## Finding the share of Sb replaced by As at which GaIn4Sb5 (Imm2) has the desired lattice parameter b

Calculations with PBEsol, run in GPAW, are used to find the share of Sb replaced by As that gives GaIn4Sb5 (Imm2) a lattice parameter b of 21.759 Å within 0.070 Å. The available settings are limited to 0, 40, 60, 80 and 100 %, and no runs can be made at other values.

The search begins at 0 %, with a result of 22.697 Å. The first value, obtained at the extreme setting, exceeds the target. Only one side is left open, and the next run, with 60 %, gives 21.753 Å. This result, 21.753 Å at 60 %, meets the target of 21.759 Å. The search ends after two runs.